For ScInN2 (P-6m2), the strain along [0001] under uniaxial stress is sought at which the mean nearest-neighbour distance equals 2.1623 Å to within 0.0009 Å. The mean nearest-neighbour distance is calculated with PET-OMat-S using UPET. It should be recorded that runs were possible at 0, +1.2, +2.4 and +3.6 % and at no other settings.

The first run, at +2.4 %, gave 2.1557 Å. As the value is too low and the direction is not yet known, a second point was calculated at +3.6 %. The result was 2.1500 Å.

The last two results, joined by a straight line, indicate roughly +1.0 %. At +1.2 %, the closest setting, the result was 2.1619 Å. The result agrees with the target of 2.1623 Å within the tolerance, so no further runs are needed. The search took three runs.

A complete record of the runs, arranged in the order in which they were performed, is given below.

```
strain (%)	mean nearest-neighbour distance (Å)
2.4	2.1557
3.6	2.1500
1.2	2.1619
```